At which pressure does the Poisson's ratio of GaAs (zinc blende) reach 0.290, within 0.004? Calculations with PET-OMAD-S in UPET 0.3.1 answer this. Values are available at 0, 2, 4 and 6 GPa. Other settings have no entries.

We start at 0 GPa. This gives 0.253. At the end setting of the first run, the value was too low. So the search can only move one way. 2 GPa comes next, with a result of 0.278. The last step helped, but not enough. Next is 4 GPa. It gives 0.299. There is no setting within the tolerance. The target, 0.290, lies between the results for 2 GPa and 4 GPa. No other setting falls between these two. Of the two, 4 GPa is closer, with 0.299. A linear estimate for the target is about 3.1 GPa.